### Adjusting the pressure to bring SiGeO4 (P321) to a target band gap

SiGeO4 (P321): which pressure gives a band gap of 5.02 eV, to within 0.02 eV? Calculations with r2SCAN in GPAW 26.7.0 should answer this. Possible settings for the runs: 0, 3, 6 and 9 GPa only.

Run 1, at 0 GPa, gives 4.64 eV. A value below the target at the end of the range leaves only one direction open. The run with 3 GPa comes next and gives 4.81 eV. From a linear estimate the target lies at about 6.7 GPa. The run at 6 GPa, as near as is available, gives 4.93 eV. Drawing a straight line through the last two points puts the target near 8.2 GPa. The closest setting on offer is 9 GPa. Result: 5.02 eV. This is close enough to 5.02 eV, so the search ends here, after four runs.